Matching a desired longitudinal speed of sound within a set of crystals of three elements

The question here is which of 10 crystals of three elements has a longitudinal speed of sound of 7.354 km/s, to within 0.200 km/s. I calculated the longitudinal speed of sound of the candidates one after another with MS2, using VASP.

For all candidates the mean atomic mass is available beforehand. I list it in the following table.

```
candidate	mean atomic mass (u)
CsGeCl3 (cubic perovskite)	62.4
CsCdCl3 (cubic perovskite)	70.3
ZrPtSn (half-Heusler)	135.0
CsPbCl3 (cubic perovskite)	89.3
ZrPdSn (half-Heusler)	105.5
CsSnCl3 (cubic perovskite)	71.6
ScIn3N4 (Pm-3m)	55.7
Sc3InN4 (Pm-3m)	38.2
Ca3GeAs (Pm-3m)	53.6
ScInN2 (P4/mmm)	46.9
```

The choice of candidates was guided by earlier results for crystals of three elements, in which a higher mean atomic mass was mostly accompanied by a lower longitudinal speed of sound.

My first calculation was for CsPbCl3, giving 3.077 km/s.

Since the result is below the target, the next candidate was Sc3InN4, with a lower mean atomic mass of 38.2 u. This gave 8.643 km/s.

Drawing a straight line through the two most recent points, I expect the target at a mean atomic mass of roughly 50.0 u. I therefore calculated ScInN2, whose mean atomic mass of 46.9 u is the closest left, and obtained 7.471 km/s.

This agrees with 7.354 km/s within the tolerance, so no further candidates needed to be examined.